Choosing the pressure at which HfSiO4 (I4_1md) attains a required change in volume per atom

This section looks for the pressure at which the change in volume per atom of HfSiO4 (I4_1md) comes to -2.00 % (to within 0.20 %). The calculations use PET-OMAD-S+D3(BJ) in UPET. Calculations can be run only at the following settings: 5, 10, 15 and 20 GPa.

At 15 GPa, the starting point, the result is -5.41 %.
This is below the target. With only one result, the direction is not yet known, so a second run at 10 GPa is needed. It yields -3.80 %.
A straight line through the last two runs reaches the target at about 4.4 GPa. The nearest available setting is 5 GPa, which gives -2.02 %.
This is within the tolerance of the target, and the search is complete.